### Target band gap for MoSeS (single layer): a search over biaxial strain in its plane

Here the biaxial strain in its plane is varied until the calculated band gap of MoSeS (single layer) lies within 0.010 eV of 2.022 eV. All runs use HSE06@PBE in GPAW 26.7.0. A prior relaxation with PBE provided the crystal structures on which these calculations are based. The available settings are 0, +0.5, +1 and +2 %, and runs at any other setting are not possible.

The search begins at 0 %, where the calculation gives 2.059 eV. With the starting setting at the edge of what is available and its result above the target, the search can only proceed in one direction. It moves to +1 %, where the calculation returns 1.922 eV.

From the last two points, a linear estimate places the target at roughly +0.27 %. The run at +0.5 %, the closest setting on offer, returns 1.995 eV. No available setting meets the tolerance. The target of 2.022 eV lies between the results of the neighbouring settings 0 % and +0.5 %, but both miss it by too much. Of the two, +0.5 % comes closest with 1.995 eV, and linear interpolation places the target at roughly +0.29 %.